Screening crystals that contain hafnium for a target minimum direct gap

Which of these 10 crystals that contain hafnium has a minimum direct gap of 3.9 eV, within 0.1 eV? We calculate the minimum direct gap one candidate at a time, using PBEsol in VASP. The crystal structures were relaxed beforehand with LDA. The search starts from the known mean atomic mass of each crystal, listed here.

\begin{tabular}{lrr}
\hline
candidate & structure & mean atomic mass (u) \\
\hline
Sr2HfSnO6 & I4/m & 57 \\
Y4ZrHfSi2O14 & Cm & 41 \\
Sr2HfPbO6 & I4/m & 66 \\
Y2Hf2O7 & Fd-3m & 59 \\
BaSrHf2O6 & P4/mmm & 68 \\
HfSi3O8 & R3m & 33 \\
ZrHfIn4Si2O14 & Cm & 46 \\
Sc4ZrHfSi2O14 & Cm & 33 \\
SrCaHf2O6 & I-42m & 58 \\
Ba3HfO5 & I4/mcm & 74 \\
\hline
\end{tabular}

Earlier results on crystals that contain hafnium are used here. In that group, the minimum direct gap is mostly smaller where the mean atomic mass is higher.

1. Start: HfSi3O8, with a minimum direct gap of 4.7 eV.
2. Too high. We choose Y4ZrHfSi2O14, with a higher mean atomic mass of 41 u. It gives 4.7 eV.
3. The result is above target. We move to a higher mean atomic mass and pick Sr2HfSnO6 (57 u). Result: 4.5 eV.
4. Too high. Next is a crystal with a higher mean atomic mass: BaSrHf2O6, at 68 u. It gives 3.9 eV.

This is the crystal in question, and the search is done.